The task is to find the strain along [111] under uniaxial stress at which ZnS (zinc blende) has a transverse strain of -0.25 %, within 0.02 %. The runs use PBEsol in VASP. Runs can be done only at -1, -0.5, +0.5 and +1 %.

The first run, at +0.5 %, gives -0.12 %.

Known from physics: a crystal that is stretched in one direction usually shrinks across it. With the current value too high, the search moves to +1 % and obtains -0.24 %. Here the result meets the target of -0.25 % within the tolerance, and the search is finished.